### Matching a wanted transverse speed of sound among crystals of space group Cm

The question is which of 12 crystals of space group Cm has a transverse speed of sound of 2.09 km/s, within 0.06 km/s. The transverse speed of sound is calculated with PET-OMat-S in UPET 0.3.1, for one candidate at a time.

The following table gives the mean atomic mass of every candidate. This property is known in advance.

| candidate | mean atomic mass (u) |
|---|---|
| CrRh10W | 105 |
| TaNbP4 | 66 |
| Ir3Te5Se | 144 |
| Sc2FeSbO6 | 36 |
| Al5Sb2As2P | 56 |
| Zn2Cd9HgS12 | 72 |
| CrFe10W | 66 |
| Sc2AlBP4 | 31 |
| Sc4GaInN6 | 37 |
| Al3GaB2As5P | 48 |
| Zn3HgTe2SeS | 95 |
| GeSn3C2 | 75 |

For crystals of space group Cm, a higher mean atomic mass mostly goes with a lower transverse speed of sound. The search uses this as a guide.

1. First, GeSn3C2 is calculated. The result is 2.75 km/s.
2. Since this is too high, CrRh10W is chosen next. Its mean atomic mass, 105 u, is higher. It gives 3.00 km/s.
3. Against the rule of thumb, CrRh10W moved the result away from the target. So the mean atomic mass is only a rough guide. The search goes on. Since the value was too high, the next candidate had a higher mean atomic mass. This was Ir3Te5Se, with a mean atomic mass of 144 u, and it gave 2.05 km/s.

The value is close enough to 2.09 km/s. This crystal is therefore the answer.